Matching a target substitution energy within a set of point defects in crystals that contain beryllium

Using SevenNet-0 in SevenNet, we look for a crystal with a substitution energy of 1.904 eV, within 0.100 eV, among 11 point defects in crystals that contain beryllium. The candidates are calculated one by one.

From earlier calculations we already know the distance to the site's neighbours of every candidate. Here they are:

\begin{tabular}{lrrr}
\hline
candidate & crystal structure & defect & mean distance to neighbours (Å) \\
\hline
BeCo & CsCl type & Al-doped, cell of 32 atoms & 2.358 \\
Be3CuO4 & Amm2 & Cl-doped, cell of 32 atoms & 2.151 \\
KBe2BO3F2 & R32 & Si-doped, cell of 36 atoms & 1.628 \\
ZnBe4Pd & F-43m & Al-doped, cell of 24 atoms & 2.608 \\
Be3CdSeS3 & P3m1 & As-doped, cell of 32 atoms & 2.136 \\
CaBe2Ge2 & P4/nmm & Ni-doped, cell of 30 atoms & 2.368 \\
ZnBe3O4 & Amm2 & N-doped, cell of 32 atoms & 1.752 \\
BeCd2Te3 & P3m1 & Bi-doped, cell of 24 atoms & 2.768 \\
MgBe8CdCu2 & P-4m2 & Ni-doped, cell of 48 atoms & 2.604 \\
BeCdTeSe & P3m1 & Br-doped, cell of 36 atoms & 2.826 \\
YTaBe2Si2 & P-3m1 & La-doped, cell of 24 atoms & 3.023 \\
\hline
\end{tabular}

Earlier results tell us something useful here: among point defects in crystals that contain beryllium, the substitution energy is mostly lower when the distance to the site's neighbours is larger. The choice of candidates follows this trend.

We start with Bi-doped BeCd2Te3. Its substitution energy is 1.423 eV.

Too low. Next is Ni-doped MgBe8CdCu2, whose distance to the site's neighbours is smaller, at 2.604 Å. Its result is −0.576 eV.

The result for Ni-doped MgBe8CdCu2 moved away from the target, against the rule of thumb. So the distance to the site's neighbours is not all that counts. We continue the search. Since we are below the target, we move to a smaller distance to the site's neighbours and try Cl-doped Be3CuO4, with a distance to the site's neighbours of 2.151 Å. This gives 1.465 eV.

From a linear estimate based on the last two runs, the target should lie at a distance to the site's neighbours near 2.054 Å. The closest candidate left is As-doped Be3CdSeS3, with 2.136 Å. Its result is 1.924 eV.

The result is within the tolerance, and this crystal is the one the search was after.